The task is to find which of 8 crystals that contain tungsten has an effective hole mass of 0.896 mₑ, within 0.009 mₑ. The effective hole mass is calculated for one candidate at a time with optB88-vdW in CP2K. Earlier calculations provide the minimum direct gap for every candidate, as given in the following table.

| candidate | minimum direct gap (eV) |
|---|---|
| WMo3Se8 (Pmm2) | 1.182 |
| WMo3S8 (Imm2) | 1.491 |
| W2Se3S (C2/m) | 1.357 |
| W3MoS8 (Imm2) | 1.589 |
| WSe2 (P6_3/mmc) | 1.445 |
| WMoSe4 (Pmma) | 1.193 |
| W3MoSe2S6 (P3m1) | 0.965 |
| WMoS4 (Pmma) | 1.532 |

For crystals that contain tungsten, previous results indicate that the effective hole mass is mostly smaller when the minimum direct gap is larger. This is used to order the candidates.

Starting with WMoS4, the result was 0.749 mₑ. The value lies below the target. The next calculation was for WMoSe4, which has a smaller minimum direct gap (1.193 eV), and the result was 0.979 mₑ. The straight line through the two latest results met the target at a minimum direct gap of about 1.315 eV, and W2Se3S, at 1.357 eV, was the nearest candidate left. It gave 0.889 mₑ. The result matches the target of 0.896 mₑ, so this is the crystal that was looked for. The search took three runs.